**Candidates from crystals of space group I4/mmm for a required minimum direct gap**

Aim: among 13 crystals of space group I4/mmm, find one with a minimum direct gap of 2.046 eV (tolerance 0.080 eV). Each candidate is calculated in turn with AM05, using SIESTA 5.4.2.

From previous calculations, the mean nearest-neighbour distance of each candidate is as follows.

```
candidate    mean nearest-neighbour distance (Å)
Cs5Sr2Sb3                                 3.7094
CaCu2S2                                   2.5038
Ba3Sn2O7                                  2.2470
Pb5Te4S                                   3.1250
Bi2SeO2                                   2.5332
SrCu2S2                                   2.5261
Nb2O5                                     1.9082
Li2CN2                                    1.5937
Sc2SeO2                                   2.2736
YAl4N5                                    1.9898
Cu2PbS2                                   2.5322
CsLi2CuO2                                 2.1389
Ag2SnBr4Cl2                               2.7355
```

Guide for the search: among crystals of space group I4/mmm, the mean nearest-neighbour distance and the minimum direct gap have mostly moved in opposite directions in earlier results, a larger mean nearest-neighbour distance going with a smaller minimum direct gap.

Run 1: Cs5Sr2Sb3, with a minimum direct gap of 0.468 eV. That is below the target. Moved to a smaller mean nearest-neighbour distance with Pb5Te4S, at 3.1250 Å. Result: 0.452 eV. This went the wrong way. Pb5Te4S does not follow the rule, so there is more to it than the mean nearest-neighbour distance. Search continues. Result below target. Next candidate Sc2SeO2, whose mean nearest-neighbour distance of 2.2736 Å is smaller. It gives 2.001 eV. This crystal meets the target of 2.046 eV. Search ended after three runs.